The task for AlGaPN (P3m1) is to find the thickness of a film with (11-20) faces that brings its ionisation energy to 5.1 eV, within 0.1 eV, using LDA calculations in SIESTA. No relaxation was part of these runs. The structures had already been relaxed with r2SCAN. Available settings for the runs: 3.5, 5.2, 7 and 8.7 Å, and no others.

The search starts at 3.5 Å, which gives 5.7 eV. With the starting run at the edge of the range and its value too high, all remaining candidates lie on one side. Result for 5.2 Å: 5.5 eV. Right direction, too short a step. Moving on to 7 Å gives 5.4 eV. Going further in the same direction, to 8.7 Å, gives 5.1 eV, since the last step did not go far enough. That is within tolerance, so the search stops here.